The question is which of the 10 films with (11-20) faces reaches an ionisation energy of 5.0 eV within 0.1 eV. Each candidate gets its own calculation with PBE in the unnamed plane-wave code.

The table below gives the band gap of each candidate, taken from earlier calculations.

| candidate | crystal structure | film | band gap (eV) |
|---|---|---|---|
| CdSnTe3(11-20) | R3m | 8.9 Å | 0.8 |
| MgGeN2(11-20) | P3m1 | 4.9 Å | 0.8 |
| Ga3InSb4(11-20) | R3m | 4.5 Å | 1.0 |
| GaInAs2(11-20) | P3m1 | 10.5 Å | 0.8 |
| NaCuCl2(11-20) | P3m1 | 8.1 Å | 2.0 |
| CaTiTeO2(11-20) | P3m1 | 7.3 Å | 0.8 |
| BaCaGa4P4(11-20) | P-3m1 | 3.9 Å | 0.7 |
| Mg4TeSe3(11-20) | R3m | 6.5 Å | 2.3 |
| AlIn4Sb3As2(11-20) | R3m | 4.5 Å | 1.3 |
| ScGaIn2N4(11-20) | – | 7 Å, Ga at the surface | 1.3 |

Earlier results on films with (11-20) faces give a trend. Where the band gap is larger, the ionisation energy is mostly higher. The choice of candidate follows it.

The first calculation, for Mg4TeSe3(11-20), gives 5.7 eV.

Since this exceeds the target, the search moves to a smaller band gap. AlIn4Sb3As2(11-20) has 1.3 eV and gives 5.0 eV.

This crystal matches the target. The search ends after two runs.